The aim is to find which of 11 crystals that contain hafnium has an electronic permittivity of 5.98, within 0.10. The electronic permittivity is calculated with PBE in Quantum ESPRESSO, one candidate at a time.

The following table summarizes the band gap of the candidates, as obtained in earlier calculations.

<table>
<tr><th>candidate</th><th>structure</th><th>band gap (eV)</th></tr>
<tr><td>RbKHfCl6</td><td>F-43m</td><td>4.2</td></tr>
<tr><td>Rb2HfF6</td><td>P-3m1</td><td>7.1</td></tr>
<tr><td>HfO2</td><td>P4_2/mnm</td><td>4.0</td></tr>
<tr><td>Rb2HfCl6</td><td>Fm-3m</td><td>4.2</td></tr>
<tr><td>ZrHfSi2O8</td><td>I-4m2</td><td>4.7</td></tr>
<tr><td>Hf2SN2</td><td>P-3m1</td><td>1.0</td></tr>
<tr><td>CaHfO3</td><td>cubic perovskite</td><td>3.7</td></tr>
<tr><td>Ba2ZrHfO6</td><td>Fm-3m</td><td>3.4</td></tr>
<tr><td>HfO2</td><td>Pca2_1</td><td>4.4</td></tr>
<tr><td>HfTiO4</td><td>I4_1md</td><td>2.4</td></tr>
<tr><td>ZrHfO4</td><td>I-4m2</td><td>4.1</td></tr>
</table>

Earlier results for crystals that contain hafnium show that those with a larger band gap mostly have a lower electronic permittivity. This guides the choice of candidates. Starting with Rb2HfF6, the search obtains an electronic permittivity of 2.10. Because the last result is too low, the search moves to a crystal with a smaller band gap, namely CaHfO3 (3.7 eV). The result is 4.39. A linear estimate from the last two results suggests a band gap of roughly 1.3 eV. The closest remaining candidate is Hf2SN2 (1.0 eV), which yields 8.44. Drawing a straight line through the two most recent results points to a band gap near 2.6 eV. Among the crystals left, HfTiO4, at 2.4 eV, is nearest, and its result is 6.01. This is close enough to the target of 5.98, and the search among the crystals ends here.